## Tuning the band gap of Mg2SiSnN4 (I-4) by biaxial strain in the (001) plane

Goal: find the biaxial strain in the (001) plane at which the band gap of Mg2SiSnN4 (I-4) equals 2.198 eV to within 0.009 eV. Method: PBEsol calculations in GPAW 26.7.0. The available settings are -2, -1, 0, +1 and +2 %. Values between them cannot be run.

The first run, at 0 %, gives 2.107 eV. Too low. A single run does not say which way to change the setting, so the next run is at +1 %. It gives 2.064 eV. The linear estimate from the last two runs is about -2.1 %. At -2 %, the nearest available setting, the result is 2.195 eV. This result is within the tolerance, and the search ends after three runs.